We search 9 crystals of space group Cmcm for a band gap of 5.3 eV, allowing 0.2 eV. One candidate at a time is calculated with HSE06@PBE in GPAW 26.7.0. The crystal structures had been relaxed with r2SCAN before these calculations.

For all candidates, the mean atomic mass is known in advance:

```
candidate  mean atomic mass (u)
RbHO                       34.2
CsLuCdS3                   86.1
CsLuCdTe3                 133.8
NaBCl4                     29.3
HfAl2O5                    39.1
TlPbI3                    158.5
CsLuCdSe3                 109.5
BaMgSO                     52.4
AgCl                       71.7
```

The choice of candidate rests on a trend from earlier results for crystals of space group Cmcm. Those with a higher mean atomic mass mostly show a smaller band gap.

1. We start with AgCl and obtain 1.8 eV.
2. This is too low, so the next candidate has a lower mean atomic mass: RbHO, at 34.2 u. It gives 4.9 eV.
3. Linear estimate for the mean atomic mass: about 29.4 u. The nearest remaining candidate, NaBCl4 at 29.3 u, gives 7.0 eV.

Outcome of the search: no crystal found. The guiding rule, applied to the data collected, narrows the mean atomic mass of the wanted crystal to the range from 29.3 u to 34.2 u. No candidate left untried has a mean atomic mass inside it. Closest so far: RbHO, at 4.9 eV.